### Matching a band gap specification within crystals that contain magnesium

To find which of 10 crystals that contain magnesium reaches a band gap of 2.3 eV (within 0.2 eV), candidates were run one by one with LAK in VASP.

Known values of the mean nearest-neighbour distance, from earlier calculations, are as follows.

| candidate | mean nearest-neighbour distance (Å) |
|---|---|
| MgZnTe2 (P3m1) | 2.7326 |
| Lu3MgO (Pm-3m) | 2.5592 |
| Cs2MgCdBr6 (P-3m1) | 2.9393 |
| Mg2CdPb (F-43m) | 3.2313 |
| Mg2Pb (CdI2 type) | 3.2117 |
| Mg2TeSe (R3m) | 2.6473 |
| MgSiO3 (Cmcm) | 1.8466 |
| MgO (P4_2/mnm) | 1.9524 |
| MgGeN2 (I-42d) | 1.9422 |
| Mg4Se3O (Pm-3m) | 2.6364 |

As earlier results for crystals that contain magnesium show, a larger mean nearest-neighbour distance usually means a smaller band gap. Candidates are chosen with this in mind.

A first calculation for MgGeN2 returns 3.4 eV. With the result too high, the search moves to MgO, whose mean nearest-neighbour distance is 1.9524 Å, a larger value. It yields 4.3 eV. Contrary to the trend, MgO moves the result away from the target. The search proceeds with mean nearest-neighbour distance as a rough guide only. Next, Mg4Se3O, picked for its larger mean nearest-neighbour distance of 2.6364 Å because the last value was too high. It returns 2.2 eV. That matches the target of 2.3 eV, and the search ends after three runs.